For La2TiRuO6 (Fm-3m) I look for the pressure at which the lattice parameter a comes to 7.608 Å, within 0.007 Å, using LDA calculations in VASP 6.6.1. Runs are possible at 0, 5, 10 and 15 GPa, and at no other settings.

I begin at 0 GPa, which gives 7.757 Å. I have a value that is too high. Because pressure usually shortens the lattice parameters, the next setting to try is 10 GPa, and it yields 7.654 Å.

The linear estimate from the last two runs is about 14.5 GPa. The nearest setting I can use is 15 GPa, and there I obtain 7.609 Å. That meets the target 7.608 Å within the tolerance, and I stop.